Among 13 crystals of space group Pm that contain silicon, a crystal with a density of 13.4 g/cm³, within 0.3 g/cm³, is sought. Candidates are calculated one after another with PBE, using Quantum ESPRESSO.

The mean atomic mass is already known for each candidate and is listed in the following table.

| candidate | mean atomic mass (u) |
|---|---|
| Ti3MoSi4 | 44 |
| ZrSi4GeN8 | 28 |
| Hf2V2Si3Ge | 77 |
| Zr4Ti3TaSi8 | 57 |
| Ni3PdSi2Ge2 | 60 |
| NiPt2IrSi4 | 94 |
| Ni2Pd2Si3Ge | 61 |
| NiPt3Si3Ge | 100 |
| TiCoPt2Si4 | 76 |
| Ni3PdSi3Ge | 55 |
| Zr3Si3N8 | 34 |
| NiPdPt4Si3 | 114 |
| Ni3PtSi4 | 60 |

In earlier results for crystals of space group Pm that contain silicon, the densities and mean atomic masses mostly rise together: a higher mean atomic mass goes with a higher density. The search draws on this.

Beginning with Zr4Ti3TaSi8, the calculation yields a density of 5.8 g/cm³. To bring the result up, a candidate with a higher mean atomic mass is needed. The next calculation is for NiPdPt4Si3, with a mean atomic mass of 114 u, and gives 13.4 g/cm³. With this result inside the tolerance, the search identifies this crystal as the one sought.